**Finding the right biaxial strain in the (0001) plane for a chosen in-plane stress in GaInAs2 (R-3m)**

We want the biaxial strain in the (0001) plane at which GaInAs2 (R-3m) has an in-plane stress of 0.55 GPa, to within 0.10 GPa, and we find it with PET-OMat-S calculations in UPET. Runs are possible at -1.6, -0.8, +0.8 and +1.6 %, and at no other settings.

At −0.8 %, the first calculation comes out at −0.44 GPa. With the current value too low, we can use a simple physical fact. More stretching needs more tensile stress. Following this, the search moves to +0.8 % and obtains 0.52 GPa. That is close enough, and the search ends.